The goal is a density of 5.357 g/cm³, within 0.100 g/cm³. The candidates are 10 crystals of two elements. We compute them one by one using revPBE+D4 in VASP 6.6.1.

One thing is known in advance: the mean atomic mass. This table gives it for each candidate.

| candidate | structure | mean atomic mass (u) |
|---|---|---|
| NaH | rock salt | 12.0 |
| HgSe | zinc blende | 139.8 |
| CdSe | zinc blende | 95.7 |
| SnO2 | R-3m | 50.2 |
| AlN | wurtzite | 20.5 |
| ZnSe | zinc blende | 72.2 |
| TiC | rock salt | 29.9 |
| InAs | rock salt | 94.9 |
| TiC | WC type | 29.9 |
| MoS2 | P6_3/mmc | 53.4 |

Among crystals of two elements, earlier results link the two properties. A higher mean atomic mass mostly comes with a higher density. That guides the next choice.

Take NaH first. It gives 1.407 g/cm³. Below target. We go to InAs, with its higher mean atomic mass of 94.9 u, and get 6.949 g/cm³. A linear estimate from the last two points says the mean atomic mass should be about 71.1 u. The closest remaining candidate is ZnSe, with 72.2 u. Its result is 5.315 g/cm³. This is close enough to 5.357 g/cm³. So this crystal is the one we wanted.